Finding the pressure at which Co3IrSi3Ge (R3) attains a chosen maximum zone-centre phonon frequency without LO shift

I sought the pressure at which the maximum zone-centre phonon frequency without LO shift of Co3IrSi3Ge (R3) reaches 404.02 cm⁻¹ within 2.00 cm⁻¹, using PBE calculations in GPAW 26.7.0. Calculations can be carried out only at the following settings: 0, 2.5, 5 and 7.5 GPa.

I started the search at 0 GPa, which gave 392.41 cm⁻¹. My first run, at an end of the range of settings, fell short of the target. With every remaining setting on one side of it, I continued with 2.5 GPa and obtained 400.08 cm⁻¹. Since the change was in the right direction but too small, I pushed further, to 7.5 GPa, and found 414.91 cm⁻¹. From a linear estimate through the last two points, the target should lie at roughly 3.8 GPa. I chose 5 GPa as the nearest available setting, which gave 407.59 cm⁻¹. For the adjacent settings 2.5 GPa and 5 GPa, the results enclose 404.02 cm⁻¹ but remain outside the tolerance. I found the closest agreement for 5 GPa, with 407.59 cm⁻¹. Linear interpolation between 2.5 GPa and 5 GPa suggests that the target corresponds to about 3.8 GPa.